Among 9 crystals of space group C2/m, a crystal with a mean nearest-neighbour distance of 2.4170 Å, within 0.0200 Å, is sought. Calculations with r2SCAN+rVV10 in VASP are carried out for one candidate after another.

Below, the mean atomic mass, already known for every candidate, is listed.

```
candidate   mean atomic mass (u)
SiGe3                      61.49
CoAsS3                     46.01
Sn6Te2Se3S                103.04
NaCrO2                     26.75
PtMoTe4                   133.57
ZrPtSe4                   100.36
PtMoS4                     69.88
PtMoSe4                   101.15
FePS3                      36.60
```

Earlier results for crystals of space group C2/m show that those with a higher mean atomic mass mostly have a larger mean nearest-neighbour distance. This was used to guide the choice of candidates.

NaCrO2 is calculated first. A mean nearest-neighbour distance of 2.0890 Å is obtained. A crystal with a higher mean atomic mass is required, as the last value is too low. PtMoS4, whose mean atomic mass is 69.88 u, yields 2.4064 Å. The target 2.4170 Å is thereby met, so this crystal was taken as the one looked for.